Which strain along [100] under uniaxial stress gives TiGeO4 (P2_1/c) the wanted mean nearest-neighbour distance

Target: a mean nearest-neighbour distance of 1.896 Å, within 0.001 Å, for TiGeO4 (P2_1/c). Setting varied: strain along [100] under uniaxial stress. Method: PBEsol in VASP. Calculations are available only at -4.5, -3, -1.5 and 0 %.

The first run, at 0 %, gives 1.901 Å.

The current value is too high, and stretching a crystal usually moves its atoms apart. This points to −1.5 % as the next setting. It gives 1.896 Å. This is within the tolerance, so the search ends.